Finding the share of Ca replaced by Pb at which CaS (rock salt) reaches a chosen volume per atom

The aim is a volume per atom of 24.304 Å³ for CaS (rock salt), within 0.200 Å³, by changing the share of Ca replaced by Pb. Each setting was calculated with rev-vdW-DF2, using CP2K. Keep in mind that we can only run the calculations at 0, 25, 50 and 75 %, so the answer has to be one of those settings.

A first run at 50 % gives 25.436 Å³.

This is above the target. With only one point it is not clear in which direction to move, so I tried 25 % next, which gives 24.235 Å³.

That is within the tolerance, so the search stops here.